**Screening of crystals of four elements for a given elastic constant C33**

Which of 12 crystals of four elements reaches an elastic constant C33 of 89.3 GPa, within 10.0 GPa? We answer by computing candidates in turn with PET-OMat-S in UPET.

Previous calculations provide the volume per atom for all candidates. The table below collects them.

```
candidate	volume per atom (Å³)
ScNbMnCo (P4mm)	14.93
NaLaBiI (P4/mmm)	36.39
Zr2TiMoN4 (P3m1)	11.21
ScZnAsSe (R3m)	26.39
ZnBe3SeS3 (R3m)	16.59
Al3In3PN5 (P3m1)	14.44
TiTaNbN3 (P3m1)	10.50
Sc2AlInN4 (P3m1)	13.93
Al6AsP2N3 (P31m)	15.56
NiPd2PtSi2 (P3m1)	14.60
Mg2HgSeS2 (P3m1)	25.60
Co2NiSiGe (P3m1)	12.38
```

Previous results on crystals of four elements indicate that the elastic constant C33 is mostly lower where the volume per atom is larger. The search relies on this trend. Our first candidate, ZnBe3SeS3, yields 181.4 GPa. The result is too high. We therefore pick a crystal with a larger volume per atom: Mg2HgSeS2, at 25.60 Å³. It gives 81.2 GPa. The target, 89.3 GPa, is thus met by this crystal. In total the search took two runs.